The change in volume per atom of TaNb2VO10 (Cm) is to be brought to -10.581 %, within 0.500 %, by adjusting the pressure. All runs use PBEsol in VASP. Calculations are available only at the following settings: 2, 4, 6 and 8 GPa.

Starting at 6 GPa, the value obtained is -6.976 %. This is too high. As a single run does not show which direction to take, a second run is made at 2 GPa. It gives -1.872 %. From the last two runs, a linear estimate puts the target at approximately 8.8 GPa. The nearest setting that can be used is 8 GPa, which gives -10.887 %. This lies within the tolerance, and the search ends here.